Formation energy among crystals of space group P4mm

Among 8 crystals of space group P4mm, which has a formation energy of -0.31 eV/atom, within 0.03 eV/atom? We calculate the formation energy for one candidate after another with r2SCAN in the unnamed code.

Values of mean nearest-neighbour distance for the candidates, known from earlier calculations, are given in the table.

| candidate | mean nearest-neighbour distance (Å) |
|---|---|
| Hf2TaWN2 | 2.2515 |
| TaNbP2O10 | 1.6009 |
| Nb2W2CN | 2.1707 |
| TiMoCN | 2.1213 |
| NiRuSi2 | 2.3280 |
| Cu3Ag3Sn2 | 2.7421 |
| NiPtRu3Si5 | 2.5043 |
| Nb2V2CN3 | 2.0629 |

Earlier results for crystals of space group P4mm show that those with a larger mean nearest-neighbour distance mostly have a higher formation energy. This guides the choice of the next candidate. A first calculation, for Hf2TaWN2, yields a formation energy of -0.53 eV/atom. The result falls short of the target. We therefore choose NiPtRu3Si5, whose mean nearest-neighbour distance is larger (2.5043 Å), and obtain -0.44 eV/atom. This is too low, so a crystal with a larger mean nearest-neighbour distance is tried next: Cu3Ag3Sn2, whose mean nearest-neighbour distance is 2.7421 Å. It gives 0.13 eV/atom. Result: no crystal found. The target was -0.31 eV/atom, and by the guiding rule the mean nearest-neighbour distance of a suitable crystal should lie between 2.5043 Å and 2.7421 Å. None of the candidates not yet tried has mean nearest-neighbour distance in this interval. The nearest value obtained was -0.44 eV/atom, for NiPtRu3Si5.